# Exercise: screening crystals of space group F-43m by band gap

The task is to find, among 8 crystals of space group F-43m, one whose band gap is 1.07 eV to within 0.05 eV. Each candidate is calculated in turn with TPSS in VASP. The structures were not relaxed with the same method: that step was done earlier with PBEsol. For each candidate, the mean atomic mass is known in advance. It is listed here.

\begin{tabular}{lr}
\hline
candidate & mean atomic mass (u) \\
\hline
BaSrZrNbO6 & 51 \\
MgZnIr4O8 & 70 \\
BaSrFeBiO6 & 59 \\
Cu8SeSO2 & 54 \\
MgZnRh4O8 & 45 \\
KLaHfNbO6 & 55 \\
MgZnCo4O8 & 32 \\
ZnGa4CdO8 & 42 \\
\hline
\end{tabular}

Among crystals of space group F-43m, a higher mean atomic mass mostly goes with a smaller band gap, according to earlier results. This helps us choose the next candidate.

1. For the first candidate, ZnGa4CdO8, we obtain a band gap of 2.11 eV.
2. This is too high, so we turn to a crystal with a higher mean atomic mass: KLaHfNbO6, with 55 u. It gives 0.00 eV.
3. This is too low, so we turn to a crystal with a lower mean atomic mass: MgZnRh4O8, with 45 u. It gives 1.07 eV.

This is the crystal we were looking for, so the search ends after three runs.